The target is a volume per atom of 28.280 Å³, within 0.600 Å³. There are 11 crystals of space group Pmm2 to choose from. Candidates are calculated one by one, using PBE+D3(BJ) in CP2K.

No calculation is needed for the mean atomic mass. It is known for every candidate, as listed.

| candidate | mean atomic mass (u) |
|---|---|
| SrSn2PbO6 | 62.82 |
| AgAuICl | 116.80 |
| GaInSbAs | 95.31 |
| CaSn2PbO6 | 58.07 |
| Al2Ga2BiSb3 | 95.96 |
| CaS3 | 34.06 |
| Zn2Hg2Te2SeS | 112.27 |
| CaSe3 | 69.25 |
| AlIn3Sb3N | 93.84 |
| Cd3HgSe2S2 | 94.99 |
| CaO3 | 22.02 |

Among crystals of space group Pmm2, a higher mean atomic mass mostly goes with a larger volume per atom. Earlier results show this. We use it to pick the next candidate.

The first calculation is for CaSe3. It gives a volume per atom of 25.399 Å³. That is too low. So the next crystal should have a higher mean atomic mass. The choice is AlIn3Sb3N, with a mean atomic mass of 93.84 u. It gives 27.998 Å³. This is the crystal we were looking for.